# CdTe (zinc blende): mean nearest-neighbour distance against strain along [001] under uniaxial stress

At what strain along [001] under uniaxial stress does the mean nearest-neighbour distance of CdTe (zinc blende) reach 2.8733 Å, within 0.0006 Å? To be settled by PET-OMat-S calculations in UPET 0.3.1. Only -3, -1.5, 0, +1.5 and +3 % can be run, and nothing else is available.

Starting at -1.5 % gives 2.8670 Å. As the value is too low and stretching a crystal usually moves its atoms apart, the search moves to 0 %. This gives 2.8695 Å. Moving on in the same direction to +1.5 %, since the last step fell short, gives 2.8729 Å. Inside the tolerance, so search finished. Total: three runs.